# Pressure needed for a chosen Fermi velocity in PtTeS (P3m1)

This search finds the pressure for which the Fermi velocity of PtTeS (P3m1) equals 4.654 ×10⁵ m/s within 0.007 ×10⁵ m/s. Calculations: r2SCAN+D3(BJ), VASP. Calculations exist for 0, 0.5, 1 and 1.5 GPa and for no other settings.

A first calculation at 0.5 GPa returns 4.606 ×10⁵ m/s.

The value is too low, but the direction is not yet known. A second run at 1 GPa gives 4.655 ×10⁵ m/s. That matches 4.654 ×10⁵ m/s within the tolerance, and the search is done.